# Screening crystals that contain aluminium for a chosen formation energy

To find the crystal among 9 crystals that contain aluminium whose formation energy is -0.71 eV/atom, within 0.04 eV/atom, the candidates were calculated one by one with Quantum ESPRESSO 7.5 at the PBEsol level. The table below gives the volume per atom for each candidate, taken from earlier calculations.

```
candidate    structure  volume per atom (Å³)
AlAg12SiSb2       Fmm2                  17.5
ScAlSi2O7           C2                  10.5
Sc2Al2GaP5        Imm2                  22.1
Al3AsPN           Imm2                  17.0
Al6SbAs3P2          Cm                  22.9
Al3AsN2           Imm2                  13.4
Y2Al3N5           R-3m                  10.7
YAlN2           P4/mmm                  11.9
AlN            WC type                   8.9
```

Earlier results for crystals that contain aluminium show that those with a larger volume per atom mostly also have a higher formation energy, and this trend was used to guide the choice of candidates. Starting with Y2Al3N5, the formation energy comes out as -1.34 eV/atom. The value is below the target, so the search moves to a candidate with a larger volume per atom. This is Al3AsN2, whose volume per atom is 13.4 Å³, and it gives -0.91 eV/atom. Since the result is too low, I chose a crystal with a larger volume per atom next, namely Al3AsPN (17.0 Å³), and it gives -0.57 eV/atom. Because none of the untried candidates has a volume per atom between 13.4 Å³ and 17.0 Å³, which is where the results and the search rule place the wanted crystal, we stopped after three runs. The closest value belonged to Al3AsPN, namely -0.57 eV/atom.